The aim is to find, among 12 films that contain tellurium, a crystal whose electron affinity is 3.76 eV to within 0.07 eV. The electron affinity was computed with HSE06 in VASP 6.6.1, one candidate at a time. Before these calculations, the structures were relaxed with a different method, PBE.

Below, the candidates are listed together with their band gap from earlier calculations.

```json
[
  {"candidate": "Mg4TeSe3(11-20)", "crystal structure": "R3m", "film": "6.5 Å", "band gap (eV)": 3.142},
  {"candidate": "GeTe(11-20)", "crystal structure": "R3m", "film": "6.3 Å", "band gap (eV)": 1.003},
  {"candidate": "Ge2TeS(010)", "crystal structure": "Cm", "film": "8.1 Å", "band gap (eV)": 1.488},
  {"candidate": "Sb2Te2Se(010)", "crystal structure": "Pm", "film": "10.5 Å", "band gap (eV)": 0.578},
  {"candidate": "MgCdTe2(11-20)", "crystal structure": "R3m", "film": "7.0 Å", "band gap (eV)": 2.624},
  {"candidate": "BaCd2TeC(11-20)", "crystal structure": "P3m1", "film": "8.8 Å", "band gap (eV)": 1.200},
  {"candidate": "BaTe(110)", "crystal structure": "rock salt", "film": "12.5 Å", "band gap (eV)": 1.949},
  {"candidate": "CdHg2Te2S(11-20)", "crystal structure": "P3m1", "film": "9.1 Å", "band gap (eV)": 1.561},
  {"candidate": "CdPbTeSe(11-20)", "crystal structure": "R3m", "film": "8.7 Å", "band gap (eV)": 2.339},
  {"candidate": "Al4TeSeC2(11-20)", "crystal structure": "–", "film": "7 Å, Se at the surface", "band gap (eV)": 1.651},
  {"candidate": "Ga2Ag2TeS3(110)", "crystal structure": "–", "film": "8 Å, Te at the surface", "band gap (eV)": 2.617},
  {"candidate": "Ca2TeSe(11-20)", "crystal structure": "R-3m", "film": "8.7 Å", "band gap (eV)": 2.665}
]
```

Among films that contain tellurium, a larger band gap mostly goes with a smaller electron affinity, according to earlier results. This guides which candidate to try next. The first candidate is Sb2Te2Se(010), whose electron affinity comes out as 4.56 eV. Since the result is too high, we moved to a larger band gap and calculated Ge2TeS(010) (1.488 eV), obtaining 3.85 eV. From the last two results, a straight line suggests a band gap of about 1.603 eV. The nearest candidate still available is CdHg2Te2S(11-20), with 1.561 eV, and its result is 4.16 eV. For CdHg2Te2S(11-20), the value moved away from the target instead of toward it. Clearly the band gap is not the only factor, but the search goes on. Since the result is too high, we moved to a larger band gap and calculated BaTe(110) (1.949 eV), obtaining 2.37 eV. A straight line through the last two results puts the target at a band gap of about 1.648 eV. Of the candidates left, Al4TeSeC2(11-20) comes nearest (1.651 eV), and it gives 3.77 eV. This crystal is the one we were looking for, and the search ends here.